Question: which of the 14 films with (001) faces has an electron affinity of 4.8 eV, within 0.1 eV? The electron affinity is calculated with PBEsol in GPAW 26.7.0, one candidate at a time.

The mean nearest-neighbour distance of each candidate is known from earlier calculations:

```
candidate,crystal structure,film,mean nearest-neighbour distance (Å)
Al2O3(001),C2/m,16.4 Å,1.78
Sr2PdO3(001),Immm,12.7 Å,2.17
CaSe(001),rock salt,8.8 Å,2.90
Mg3Zn2O5(001),Immm,7.5 Å,2.05
PbSe(001),rock salt,18.5 Å,2.90
SnSiO4(001),P-42_1m,11.9 Å,1.86
KVSe2(001),C2/c,7.8 Å,2.53
CsSrBr3(001),Pnma,4.0 Å,3.03
TiGe2O6(001),C2/c,10.5 Å,1.78
MgS(001),rock salt,5.2 Å,2.52
SrInP(001),–,"9 Å, In at the surface",2.69
AgCl(001),rock salt,8.2 Å,2.70
CaTe(001),rock salt,9.4 Å,3.11
BaCl2(001),Pnma,18.7 Å,3.05
```

Among films with (001) faces, a larger mean nearest-neighbour distance has mostly gone with a smaller electron affinity in earlier results. The choice of candidate follows this trend.

Run 1, CaSe(001): 2.6 eV. The result falls short of the target. Next: SnSiO4(001), whose mean nearest-neighbour distance is smaller (1.86 Å). Result: 5.2 eV. The linear estimate for the mean nearest-neighbour distance is about 2.02 Å, and of the remaining candidates Mg3Zn2O5(001) comes nearest, with 2.05 Å. It gives 3.2 eV. The search stops here with no crystal found for the target of 4.8 eV. By the rule of the search and the results so far, the mean nearest-neighbour distance must lie between 1.86 Å and 2.05 Å, but every untried candidate lies outside this range. The closest result was that of SnSiO4(001), 5.2 eV. Total: three runs.